Crystals that contain tin: search by longitudinal speed of sound

Among 16 crystals that contain tin, we look for a longitudinal speed of sound of 3.436 km/s, within 0.200 km/s. One candidate at a time, CHGNet 0.3.0 calculations in the chgnet package give the longitudinal speed of sound. For each candidate, we already know the mean nearest-neighbour distance from previous calculations. The table collects these values.

| candidate | structure | mean nearest-neighbour distance (Å) |
|---|---|---|
| Na2CoSnO4 | C2/m | 2.187 |
| Ge7Sn | P-43m | 2.524 |
| Fe3Sn | Cu3Au type | 2.701 |
| MgSnO3 | cubic perovskite | 2.181 |
| SrSnO3 | cubic perovskite | 2.228 |
| Mg2Sn | antifluorite | 2.950 |
| HfSnO4 | Cmmm | 2.091 |
| BaSnO3 | cubic perovskite | 2.267 |
| KLaSn2O6 | P4/mmm | 2.212 |
| SiSn | zinc blende | 2.623 |
| IrSn2 | fluorite | 2.779 |
| CaSnO3 | cubic perovskite | 2.202 |
| Si2Sn | P3m1 | 2.496 |
| PtSn2 | fluorite | 2.822 |
| K2SnF6 | P-3m1 | 2.182 |
| Cs2SnF6 | P-3m1 | 2.278 |

For crystals that contain tin, earlier results link a larger mean nearest-neighbour distance to a lower longitudinal speed of sound in most cases, and we pick candidates accordingly. Our first calculation, for PtSn2, yields 3.081 km/s. This is too low, so we move to a crystal with a smaller mean nearest-neighbour distance: IrSn2, with 2.779 Å. It gives 3.298 km/s. So this crystal is the one we look for, found after two runs.